# Finding the biaxial strain in the (0001) plane that sets the in-plane stress of Sn2SeS3 (P3m1)

Goal: find the biaxial strain in the (0001) plane that gives Sn2SeS3 (P3m1) an in-plane stress of -1.511 GPa, to within 0.100 GPa. Each run is a PBE+D3(BJ) calculation in GPAW 26.7.0. The search is limited to -1, -0.5, +0.5 and +1 %. Runs at other settings are not possible.

At +0.5 %, the first run gives 0.692 GPa.

The value so far is too high. Since more stretching needs more tensile stress, the next setting is -1 %. It gives -1.481 GPa. That matches -1.511 GPa within the tolerance, and the search is done.